**ScNbO4 (Cmmm): setting the mean nearest-neighbour distance by means of the biaxial strain in the (010) plane**

A search was made for the biaxial strain in the (010) plane at which the mean nearest-neighbour distance of ScNbO4 (Cmmm) equals 2.0128 Å to within 0.0030 Å, using MACE-MPA-0 as implemented in MACE 0.3.16. Only the settings -2.4, -1.2, 0, +1.2 and +2.4 % can be examined, as the runs are restricted to these values.

At 0 %, the initial run yields 2.0269 Å. It is known that stretching a crystal usually moves its atoms apart. As the result so far was too high, the search continued with −1.2 %, yielding 2.0109 Å. This lies within the tolerance, and the search ended there.